### Search over strain along [100] under uniaxial stress for a chosen volume per atom of MgZnO2 (P4/mmm)

Question: at which strain along [100] under uniaxial stress does the volume per atom of MgZnO2 (P4/mmm) reach 9.730 Å³, within 0.010 Å³? I answer it with PBE+D3 calculations in CP2K 2026.2. I can only run the calculations at -4.5, -3, -1.5 and 0 %.

I start at -4.5 %, which gives 9.579 Å³. The value so far is too low. Since stretching a crystal usually gives it more volume, I moved to -1.5 %, which gives 9.733 Å³. Close enough to 9.730 Å³. I stop the search after two runs.